The search covers 10 crystals of space group Cmmm that contain indium. Sought: a maximum zone-centre phonon frequency without LO shift of 101.8 cm⁻¹ within 20.0 cm⁻¹, calculated with PET-OMat-S in UPET 0.3.1, one candidate per run. Known mean nearest-neighbour distance per candidate, taken from previous calculations:

| candidate | mean nearest-neighbour distance (Å) |
|---|---|
| InMoO4 | 2.0021 |
| Zr2AlInN4 | 2.1963 |
| Mn2InB2 | 2.0901 |
| GaIn7 | 3.2639 |
| YInN2 | 2.3658 |
| InAsO4 | 1.9084 |
| In3Ni2Pd | 2.6869 |
| Zr2ZnInNi | 2.6428 |
| BaZrInSi2 | 2.7854 |
| ScZr2InN4 | 2.2867 |

Guide for the search: in crystals of space group Cmmm that contain indium, earlier results pair a larger mean nearest-neighbour distance mostly with a lower maximum zone-centre phonon frequency without LO shift. The first candidate, Mn2InB2, gives 882.0 cm⁻¹. Since the value is above the target, GaIn7 follows, with its larger mean nearest-neighbour distance of 3.2639 Å. It gives 113.0 cm⁻¹. This crystal is the one sought. Search complete.